At which biaxial strain in the (001) plane does the band gap of Ta3Al3N8 (Pm) reach 1.839 eV, within 0.010 eV? Calculations with PBEsol in CP2K answer this. Only the settings -1.5, -0.75, 0, +0.75 and +1.5 % are available for a run, and the search stays within them.

A first run at 0 % returns 1.997 eV.

This is too high, and a single run does not show which way to go. A second run at +1.5 % gives 2.091 eV.

This moves away from the target. We therefore turn to the other side and try -0.75 %, which yields 1.931 eV.

A linear estimate gives about -2.04 %. Since -1.5 % is the nearest available setting, we run it and get 1.838 eV.

This lies within the tolerance, so the search stops after four runs.

The table below lists every run described above, in the order in which we make them.

```
strain (%)  band gap (eV)
0                   1.997
1.5                 2.091
-0.75               1.931
-1.5                1.838
```